Goal: pick, from 11 crystals that contain vanadium, a crystal with a minimum direct gap of 2.15 eV within 0.10 eV. The minimum direct gap comes from mBJ runs in VASP 6.6.1, one candidate at a time. The structures are relaxed with r2SCAN first and then used as they are.

Each candidate's mean atomic mass is already known and appears below.

```
candidate,structure,mean atomic mass (u)
Ba2VInO6,Fm-3m,53.6
V2MoO8,Cmm2,29.6
V2ZnO6,C2/m,29.3
MgV2O6,C2/m,24.7
LuVS4,I4_1/amd,59.0
ScVO4,I4_1/a,26.6
VInO4,Cmmm,38.3
Li7VO6,R3,14.0
LuVO4,I4_1/amd,48.3
BiVO4,Cmmm,54.0
YVO4,I4_1/a,34.0
```

The choice draws on earlier results for crystals that contain vanadium: where the mean atomic mass is higher, the minimum direct gap is mostly smaller.

The first candidate is LuVS4, with a minimum direct gap of 1.16 eV. The result falls short of the target. We move to a lower mean atomic mass and take VInO4 (38.3 u), which yields 1.60 eV. That is too low, so the next candidate has a lower mean atomic mass: V2MoO8, at 29.6 u. It gives 2.13 eV. This crystal fits the target of 2.15 eV, and the search stops here.